# Screening crystals that contain selenium for a chosen minimum direct gap

One at a time, 13 crystals that contain selenium are calculated with rVV10 in VASP 6.6.1 until one has a minimum direct gap of 0.422 eV, within 0.030 eV. These calculations use structures previously relaxed with r2SCAN. Each candidate comes with a known mean atomic mass, listed below.

```
candidate            mean atomic mass (u)
Zn3TeSeS (Imm2)                        72
TlAgSe (Pnma)                         130
LuScAl2Se6 (P2_1/c)                    75
Zn3CdSe2S2 (R3m)                       66
LaAg2BiSe2O2 (P4mm)                    94
BaZrSe3 (Pnma)                         93
Mg4As2Se (P-6m2)                       47
Zn2SeS (P3m1)                          60
Ag3PSe4 (Pmn2_1)                       84
Cs2PdPt2Se4 (Fmmm)                    120
CdPbSeS (P3m1)                        108
Mg2ZnCdSe4 (Cm)                        68
K3NaSe2O8 (P-3m1)                      30
```

Among crystals that contain selenium, a higher mean atomic mass mostly goes with lower values of minimum direct gap, according to earlier results. The search uses this.

The search starts with LuScAl2Se6: 0.651 eV. This is above the target. A candidate with a higher mean atomic mass should help, and Ag3PSe4 has one, at 84 u. Its result is 0.440 eV. This is the crystal that was looked for, and the search ends.